Using Quantum ESPRESSO with PW91, I determine which of 13 crystals of two elements has a volume per atom of 16.2 Å³, to within 0.9 Å³, by calculating one candidate after another.

Known beforehand is the mean atomic mass of each candidate, as listed here:

```
candidate    structure  mean atomic mass (u)
LaRu2           P6/mmm                 113.7
AlN        zinc blende                  20.5
AgBr         rock salt                  93.9
Si3N4            I-43d                  20.0
MgS          rock salt                  28.2
YN           rock salt                  51.5
AlCu         NiAs type                  45.3
InP        zinc blende                  72.9
SrTl         CsCl type                 146.0
HfC          rock salt                  95.3
TaAs             P-62m                 127.9
NbN          rock salt                  53.5
La3Sn       Cu3Au type                 133.9
```

For crystals of two elements, earlier results show the mean atomic mass and the volume per atom mostly rising together: a higher mean atomic mass, a larger volume per atom. I choose the candidates with this in mind.

For the first candidate, TaAs, the result is 20.2 Å³. The last value is too high. I continue with LaRu2, whose mean atomic mass of 113.7 u is lower, and get 22.9 Å³. With LaRu2, the value moved away from the target. This shows that the mean atomic mass is not the only thing that counts. I continue. Since the result exceeds the target, I choose InP, with a lower mean atomic mass of 72.9 u. It yields 26.5 Å³. The result for InP went against the expected direction, so the mean atomic mass is not all that matters. I carry on with the search. With the result above the target, I go to a lower mean atomic mass and calculate Si3N4 (20.0 u). It gives 9.8 Å³. Drawing a straight line through the last two results gives a mean atomic mass of about 40.3 u for the target. Of those left, AlCu is closest, at 45.3 u. The result is 15.6 Å³. This is the crystal sought. The search is complete.